Among 11 crystals that contain selenium, we want the one that reaches a band gap of 2.63 eV, within 0.08 eV. We compute the band gap with PBEsol+U in VASP 6.6.1, one crystal after another. The geometry comes from another method: we relax each crystal structure with r2SCAN before computing anything else. For each candidate, the mean atomic mass is already known. Here it is:

| candidate | mean atomic mass (u) |
|---|---|
| ZnCdSe2 (Pmc2_1) | 83.93 |
| Mn2Cd4Se3S3 (P3m1) | 74.38 |
| Mg2SeS (R3m) | 39.91 |
| MgZnSeS (P3m1) | 50.18 |
| Cd4Hg2Se3S3 (P3m1) | 98.66 |
| InCuSe2 (I-42d) | 84.08 |
| Hg6Te3Se2S (P3m1) | 148.03 |
| ZnCdSe2 (Pmn2_1) | 83.93 |
| MgSc4ZnSe8 (F-43m) | 64.38 |
| Zn2Cd4Se3S3 (P3m1) | 76.12 |
| Mn2TeSe (P4/mmm) | 79.11 |

Among crystals that contain selenium, a higher mean atomic mass mostly goes with a smaller band gap, judging by earlier results. That guides our choice here.

We try Mn2Cd4Se3S3 first and find 0.52 eV.

That is too low, so we pick a crystal with a lower mean atomic mass: Mg2SeS, at 39.91 u, which gives 2.64 eV.

Here we find it: this is the crystal we are after.